Log: density of Sr2MgWO6 (I4/m) as a function of biaxial strain in the (001) plane

I want to find the biaxial strain in the (001) plane at which the density of Sr2MgWO6 (I4/m) reaches 6.19 g/cm³, within 0.01 g/cm³, using PBE calculations in the unnamed code. I can only run the calculations at -1, 0, +1 and +2 %.

Run 1 at 0 %: 6.26 g/cm³. The current value is too high, and stretching a crystal usually lowers its density. That points me to +2 %, which came out at 6.11 g/cm³.

The linear estimate from the last two runs is about +0.9 %. I used +1 %, the closest setting, and got 6.19 g/cm³. This is within tolerance, so the search ends after three runs.